Among 12 crystals of space group P4/mbm, find one with a formation energy of -0.704 eV/atom (tolerance 0.100 eV/atom). Calculations: PBE in the unnamed code, one candidate per run.

Here are the candidates with their mean nearest-neighbour distance, taken from earlier calculations:

| candidate | mean nearest-neighbour distance (Å) |
|---|---|
| Nb2CrB2 | 2.18 |
| Sr3Hg2 | 3.46 |
| Ca3Hg2 | 3.25 |
| LiRh2Si2 | 2.51 |
| Ca3Ag2 | 3.12 |
| Sr2NiTeO6 | 2.08 |
| MgHfO3 | 2.11 |
| Na3Hg2 | 3.16 |
| Ca3Mg2 | 3.34 |
| SrHfO3 | 2.20 |
| HfPbO3 | 2.22 |
| Zr2CrB2 | 2.24 |

Going by past results for crystals of space group P4/mbm, those with a larger mean nearest-neighbour distance mostly show a higher formation energy, and the candidate is chosen accordingly.

First up: Ca3Hg2, giving -0.479 eV/atom. Too high. A smaller mean nearest-neighbour distance should help, so Na3Hg2 (3.16 Å) comes next and yields -0.206 eV/atom. Na3Hg2 breaks the rule of thumb and moves away from the target. The mean nearest-neighbour distance isn't everything. Since the value is too high, the next candidate is Ca3Ag2, whose mean nearest-neighbour distance is smaller (3.12 Å). Result: -0.300 eV/atom. Since the value is too high, the next candidate is LiRh2Si2, whose mean nearest-neighbour distance is smaller (2.51 Å). Result: -0.757 eV/atom. This crystal fits, so the search stops.